### Target mean nearest-neighbour distance for CaCl2 (Pnnm): search over thickness of a film with (010) faces

Using VASP 6.6.1 with r2SCAN, we vary the thickness of a film with (010) faces for CaCl2 (Pnnm) until its mean nearest-neighbour distance comes to 2.7057 Å, within 0.0010 Å. We can run the calculation at 9.6, 12.8, 16 and 19.2 Å, but not at any other setting.

The search begins at 19.2 Å, which gives 2.7195 Å. Run one was made at the edge of the available settings. Its value was too high, which leaves settings on one side only. Setting 16 Å comes next and gives 2.7140 Å. Right direction, not far enough: we move on to 12.8 Å and obtain 2.7059 Å. With this, the target is met and the search is complete.